### Search for a given volume per atom among crystals that contain germanium

The target is a volume per atom of 13.23 Å³, within 0.70 Å³, among 10 crystals that contain germanium. Each candidate is calculated in turn with PBE, using CP2K. For every candidate the mean atomic mass is already available:

```
candidate	mean atomic mass (u)
HfSiGeTe6 (P2)	116.1
Co3PdSi2Ge2 (Pm)	60.6
GeSnTeSe (R3m)	99.5
TaSiGe (I4mm)	93.9
TiCoGe2 (Pmn2_1)	63.0
GeSb2Te4 (R-3m)	118.1
HfGeSnC (R3m)	95.5
Si3GeO8 (C2/m)	23.7
ZrNiPd2Ge4 (Pm)	81.7
ZnGeN2 (R3m)	41.5
```

For crystals that contain germanium, earlier results show that the volume per atom is mostly larger where the mean atomic mass is higher. This rule guides which candidate comes next. A first calculation, for ZrNiPd2Ge4, yields 17.18 Å³. Too high a value calls for a lower mean atomic mass. The candidate TiCoGe2, with 63.0 u, is calculated next and gives 14.66 Å³. On a straight line through the previous two results, the target falls at a mean atomic mass of about 52.4 u. Next is Co3PdSi2Ge2 (60.6 u), giving 13.43 Å³. The search ends here, since this crystal meets the target of 13.23 Å³.